Here the task is to find, among 11 crystals of space group Pnma, a crystal with a maximum zone-centre phonon frequency without LO shift of 163.86 cm⁻¹, within 30.00 cm⁻¹. The maximum zone-centre phonon frequency without LO shift is calculated in MACE with MACE-MPA-0+D3(BJ), candidate by candidate.

The bulk modulus of every candidate is known from previous calculations and is collected in the following table.

| candidate | bulk modulus (GPa) |
|---|---|
| LaLuSe3 | 61.34 |
| Sb2Te3 | 24.16 |
| Zn2BrN | 55.55 |
| MgGeO3 | 197.49 |
| ScTa3O9 | 91.78 |
| Lu3NbO7 | 147.70 |
| Al2GeO5 | 148.51 |
| Y3NbO7 | 133.12 |
| Li3NO4 | 65.92 |
| Y2Se2O | 67.26 |
| Al2SnO5 | 123.06 |

For crystals of space group Pnma, previous results indicate that the maximum zone-centre phonon frequency without LO shift is mostly higher where the bulk modulus is higher. The search uses this to select candidates. The search starts with LaLuSe3, which gives 206.98 cm⁻¹. This is too high, so a crystal with a lower bulk modulus comes next: Zn2BrN, with a bulk modulus of 55.55 GPa. It gives 659.92 cm⁻¹. The value for Zn2BrN departs from the target, which the rule of thumb did not predict. The bulk modulus is thus not all that counts, and the search proceeds. Since the value is too high, Sb2Te3 is chosen next for its lower bulk modulus of 24.16 GPa. It yields 157.17 cm⁻¹. With this result the search is complete after three runs, and this crystal is the one sought.